Among 9 crystals of three elements, one with a mean nearest-neighbour distance of 3.174 Å within 0.040 Å is sought. Candidates are calculated one after the other with PBEsol using SIESTA 5.4.2. The following table lists the known mean atomic mass of each candidate.

```
candidate         mean atomic mass (u)
Mg3ZnO4 (P4/mmm)                  25.3
NiPdSi2 (Pmn2_1)                  55.3
TaNbC (P3m1)                      95.3
Al4Sb3N (P-43m)                   60.9
Ga2PN (P4/mmm)                    46.1
Cu3AuSn4 (C2/m)                  107.8
NaTlTe2 (I-4m2)                  120.6
HgPtPb4 (I422)                   204.1
LaAlO3 (R-3c)                     42.8
```

In selecting candidates, use is made of the observation, based on earlier results for crystals of three elements, that a higher mean atomic mass is mostly associated with a larger mean nearest-neighbour distance. The search begins with Ga2PN, for which the calculation gives 2.371 Å. The result is below the target, which points to a crystal with a higher mean atomic mass. For NaTlTe2, with a mean atomic mass of 120.6 u, the value obtained is 3.189 Å. For NaTlTe2, the result of 3.189 Å meets the target of 3.174 Å, so the search concludes after two runs.